Which of these 13 point defects in crystals that contain cobalt reaches a substitution energy of −3.117 eV, to within 0.200 eV? To find out, we run PBEsol calculations in the unnamed code, one crystal after another. Each candidate's change in volume per atom is known from previous calculations and is listed below.

```
candidate    crystal structure                      defect  change in volume (%)
CoNi3Si4                    Pm  Al-doped, cell of 32 atoms                 0.415
TaCo2              cubic Laves  Rh-doped, cell of 24 atoms                 1.569
CoPdSi                   P-62m  Al-doped, cell of 27 atoms                 0.786
Co3PtSi4                    R3  Zn-doped, cell of 32 atoms                 1.888
Ti4Co7Ge6                Im-3m  Si-doped, cell of 34 atoms                −0.475
ZnCoPt2O4                 P2/m   N-doped, cell of 32 atoms                 0.010
VCo2Sn                 Heusler  Bi-doped, cell of 32 atoms                 0.937
MgCoGeO4                  Imma  Al-doped, cell of 28 atoms                −1.396
TiCoSi                   P-62m  Fe-doped, cell of 27 atoms                 0.056
Ti3Co3SiGe2                P-6  Sb-doped, cell of 27 atoms                 2.023
Zn3CoO4                     Pm  Al-doped, cell of 32 atoms                −0.327
CoPtSi2                 Pmn2_1  Pd-doped, cell of 32 atoms                −0.191
Al3CoNi2                 P-3m1  Zn-doped, cell of 36 atoms                −0.084
```

Earlier results for point defects in crystals that contain cobalt show that those with a larger change in volume per atom mostly have a higher substitution energy. This guides which candidate to try next.

The first candidate is Al-doped CoNi3Si4, and its substitution energy comes out at 0.277 eV. The result is above the target. Next is Al-doped MgCoGeO4, whose change in volume per atom is smaller at −1.396 %, and it comes out at −3.106 eV. Since the value is within the tolerance, this is the crystal the search was meant to find.